The question addressed is at which pressure the Poisson's ratio of NiSi2 (fluorite) reaches 0.3562, within 0.0004. This is answered by PET-OMAD-S calculations in UPET. Calculations can be carried out only at the following settings: 0, 4, 8, 12 and 16 GPa.

A first run was made at 4 GPa, giving 0.3573.

This value is too high, and from a single run the direction of the correction cannot be told, so a second run was made at 0 GPa. It gave 0.3564.

The value is accepted, since it falls within the tolerance of the target. The search ends after two runs.